# Crystals of three elements screened for mean nearest-neighbour distance

The task is to find which of 15 crystals of three elements has a mean nearest-neighbour distance of 2.37 Å, within 0.03 Å. The mean nearest-neighbour distance is calculated for one candidate at a time with SevenNet-l3i5+D3(BJ) in SevenNet.

The table below gives the mean atomic mass for each candidate.

| candidate | structure | mean atomic mass (u) |
|---|---|---|
| ScPdAs | half-Heusler | 75.4 |
| MgCd3O4 | Pm | 53.2 |
| LiCuBr2 | P-4m2 | 57.6 |
| AlAsO3 | R3m | 30.0 |
| Na3V6N11 | P4bm | 26.4 |
| Ca4PdO6 | R-3c | 33.0 |
| Zn2SeS | R3m | 60.4 |
| MgCdSe2 | P3m1 | 73.7 |
| HfSi3O8 | C2 | 32.6 |
| Ga4SbAs3 | Cm | 78.2 |
| Al3InAs4 | Cm | 61.9 |
| AlInS3 | Cm | 47.6 |
| Al3InN4 | Amm2 | 31.5 |
| Al3BP4 | P-43m | 27.0 |
| LaBiO3 | R3c | 79.2 |

In earlier results for crystals of three elements, mean atomic mass and mean nearest-neighbour distance mostly increase together. Candidates are chosen accordingly.

The search starts with MgCdSe2, which gives 2.59 Å. Since the value is above the target, LiCuBr2 is chosen next for its lower mean atomic mass of 57.6 u. It yields 2.48 Å. From a straight line through the two most recent results, the target lies at a mean atomic mass of about 41.5 u. The next run is therefore AlInS3 (mean atomic mass 47.6 u), giving 2.37 Å. The crystal therefore matches the target, and no further candidates are needed.